For Rb (bcc), we look for the share of Rb replaced by W that gives a density of 19.751 g/cm³ within 0.900 g/cm³. The density is calculated with PBEsol, using Quantum ESPRESSO 7.5. Runs can be done at 0, 25, 50, 75 and 100 %, and at no other setting.

The first setting tried is 25 %, which gives 4.532 g/cm³. This is too low. One run does not show which direction to go, so a second run is made at 50 %. It gives 9.498 g/cm³. That was a step in the right direction, though not far enough. At 100 %, further on, the result is 19.467 g/cm³. No further runs are needed, because this value is within the tolerance. In total, the search took three runs.